## A screen of crystals that contain arsenic for a chosen band gap

We search 10 crystals that contain arsenic for a band gap of 1.294 eV, within 0.050 eV, and calculate the band gap for one candidate at a time with G0W0@PBE in VASP. The calculations use crystal structures that we relax beforehand with r2SCAN.

The following table gives the mean atomic mass for each candidate, which is known before the search.

| candidate | structure | mean atomic mass (u) |
|---|---|---|
| AlGaIn2As2P2 | Cmm2 | 67.3 |
| Ga4As3P | P-43m | 66.8 |
| Li2ScAsS4 | C2/m | 32.7 |
| AsF3 | Fm-3m | 33.0 |
| CoAsS | P2_13 | 55.3 |
| AlIn2As3 | Imm2 | 80.2 |
| GaBAs2 | P-4m2 | 57.6 |
| Tl3AsSeS2 | Cm | 118.7 |
| Al4As3P | Amm2 | 45.5 |
| GaAl3As4 | Amm2 | 56.3 |

Earlier results for crystals that contain arsenic show that those with a higher mean atomic mass mostly have a smaller band gap. I use this to guide the choice.

The first candidate is Ga4As3P, and its band gap is 1.605 eV. With the result above the target, we turn to a higher mean atomic mass. The candidate AlIn2As3 has a mean atomic mass of 80.2 u and gives 0.955 eV. Drawing a straight line through the last two points, we find the target at a mean atomic mass of roughly 73.2 u. We choose AlGaIn2As2P2, whose mean atomic mass of 67.3 u lies closest, and obtain 1.276 eV. This matches 1.294 eV within the tolerance, so the search ends here after three runs.